I have 8 crystals that contain titanium to choose from, and I want one with a volume per atom of 15.833 Å³ within 0.600 Å³. I compute the volume per atom for one candidate at a time, with r2SCAN+rVV10 in VASP 6.6.1.

Here is the mean atomic mass of every candidate, known in advance.

| candidate | mean atomic mass (u) |
|---|---|
| TiSn3Se7S (Pm) | 82.4 |
| TiNb2Si2 (P4/mbm) | 58.0 |
| TiSe5 (Cmcm) | 73.8 |
| Ba2ZrTiO6 (P4mm) | 51.0 |
| HfTiPb2O6 (Fm-3m) | 73.7 |
| TiO2 (fluorite) | 26.6 |
| TiWN2 (R-3m) | 64.9 |
| TiSi (Cmmm) | 38.0 |

Earlier results for crystals that contain titanium show that those with a higher mean atomic mass mostly have a larger volume per atom, and I used this to guide my choice. I started with TiSn3Se7S. Its volume per atom comes out as 25.054 Å³. The value is above the target. I therefore chose Ba2ZrTiO6, with its lower mean atomic mass of 51.0 u, and got 13.830 Å³. Drawing a straight line through the two latest results suggests a mean atomic mass of roughly 56.6 u. The closest remaining crystal is TiNb2Si2, at 58.0 u, which yields 15.547 Å³. With this result, I have found the crystal I was looking for, after three runs.